Looking through crystals that contain yttrium for a set band gap

Among 14 crystals that contain yttrium, we look for a band gap of 0.544 eV, within 0.100 eV. Calculations with PBE in Quantum ESPRESSO handle one candidate at a time. Earlier calculations already give the mean nearest-neighbour distance of each candidate. The table below lists them.

| candidate | structure | mean nearest-neighbour distance (Å) |
|---|---|---|
| Y2HfTiO7 | Cm | 1.9564 |
| Y2Re4SiGeC2 | Amm2 | 2.2124 |
| RbYSeO | Pmm2 | 2.4995 |
| YAl8Au4 | I4/mmm | 2.7081 |
| YAg3Si2 | P6/mmm | 2.7395 |
| YBi | rock salt | 3.1631 |
| YInN2 | P3m1 | 2.2078 |
| Y2Hf2O7 | Fd-3m | 2.1339 |
| YGaH2O4 | Pm | 1.4362 |
| KYTeS | R3m | 2.9957 |
| LaY7H8O8 | P4mm | 2.2913 |
| LiY2Al | Heusler | 3.1613 |
| Y3In2N5 | Immm | 2.3795 |
| Y2In3BP6 | Cm | 2.4107 |

Among crystals that contain yttrium, a larger mean nearest-neighbour distance usually goes with a smaller band gap. The search uses this as a guide. The first candidate is YAl8Au4. Its band gap comes out at 0.000 eV. That is too low, so the next candidate should have a smaller mean nearest-neighbour distance. The choice is Y2In3BP6, whose mean nearest-neighbour distance is 2.4107 Å. It gives 0.303 eV. By a linear estimate, the target sits at a mean nearest-neighbour distance of about 2.1742 Å. The best match left is YInN2, whose mean nearest-neighbour distance is 2.2078 Å. The calculation gives 0.595 eV. This crystal is the one the search was looking for.